Target: a band gap of 1.584 eV for MgSiAs2 (I-42d), within 0.020 eV. Setting varied: biaxial strain in the (100) plane. Method: HSE06 in VASP. The data set covers -4.5, -3, -1.5 and 0 % and no other settings.

The search begins at 0 %, with a result of 1.846 eV. The first run used a setting at one end of the range. Its result was too high. Only settings on one side are left. The next run uses -1.5 % and gives 1.743 eV. A straight line through the last two runs reaches the target at about -3.8 %. The nearest available setting is -4.5 %. It gives 1.509 eV. A linear estimate places the target at about -3.5 %. So the next run is at -3 %, which gives 1.632 eV. The results for -4.5 % and -3 % lie on either side of 1.584 eV. No setting lies between them. Neither result is within the tolerance. The best one is -3 %, which gives 1.632 eV. A straight line gives about -3.6 % for the target.